Selecting from crystals of space group R3m by minimum direct gap

One at a time, 14 crystals of space group R3m are calculated with r2SCAN in VASP until one has a minimum direct gap of 3.629 eV, within 0.100 eV. All structures had first been relaxed, using PBE. The mean atomic mass of each candidate is already known:

| candidate | mean atomic mass (u) |
|---|---|
| HfTiPb2O6 | 74 |
| Al3Ga2As3P2 | 51 |
| Cd3Hg2SeS4 | 95 |
| Al3Ga4As4P3 | 54 |
| GeSn4Te4Se | 114 |
| HfSnPb2O6 | 81 |
| SiPbC2 | 65 |
| CsLiBrCl | 64 |
| Li2ZrAlBO6 | 22 |
| BeCd2Hg2Te5 | 127 |
| HfSiC2 | 58 |
| Pb4TeSeS2 | 137 |
| Zn2TeSe | 84 |
| MgZn4S5 | 45 |

Earlier results for crystals of space group R3m show that those with a higher mean atomic mass mostly have lower values of minimum direct gap. This guides the choice.

Calculated first, MgZn4S5 gives 2.696 eV.

Too low. Moving to a lower mean atomic mass, the next candidate is Li2ZrAlBO6 (22 u), which yields 3.584 eV.

That meets the target of 3.629 eV, and the search stops after two runs.